Search over biaxial strain in the (001) plane for a chosen strain normal to the plane of Sn4PbS5 (I4/mmm)

For Sn4PbS5 (I4/mmm), the biaxial strain in the (001) plane is varied until the strain normal to the plane reaches 0.32 % within 0.03 %. Each run is a PBEsol calculation in VASP 6.6.1. The data set covers -1.5, -0.75, +0.75 and +1.5 % and no intermediate settings.

First, at +0.75 %: −0.15 %. It is known that a crystal that is stretched in a plane usually gets thinner across it. With the current value too low, the next setting is −0.75 %, and it gives 0.15 %. By a linear estimate from the last two runs, the target lies at about −1.60 %. Running at −1.5 %, the nearest available setting, gives 0.31 %. That result is close enough to 0.32 %, and the search stops after three runs.